Target: a density of states near the Fermi level of 0.15 states/eV per atom, within 0.01 states/eV per atom, among 9 crystals that contain niobium. Calculations are PBEsol in VASP, one candidate per run. The volume per atom for every candidate is known from previous runs. Here they are:

```
candidate	structure	volume per atom (Å³)
Zr3Nb2N5	R-3m	11.25
TaNbRe2	C2/m	15.87
NbW7	P2/m	15.89
NbVW2Si5	Cm	13.84
NbPt3	Cu3Au type	15.40
NbVN2	Imm2	9.58
La2NbCoS6	P4/mmm	19.38
Li2NbOsN6	R-3	11.67
ZrNbN2	Pmm2	11.32
```

For crystals that contain niobium, earlier results suggest that when the volume per atom is larger, the density of states near the Fermi level is mostly higher as well. That guides my next pick. For Zr3Nb2N5, the first candidate, the result is 0.37 states/eV per atom. The result is above the target, so I picked NbVN2, with a smaller volume per atom of 9.58 Å³. Result: 0.15 states/eV per atom. This is within tolerance, so the search ends here after two runs.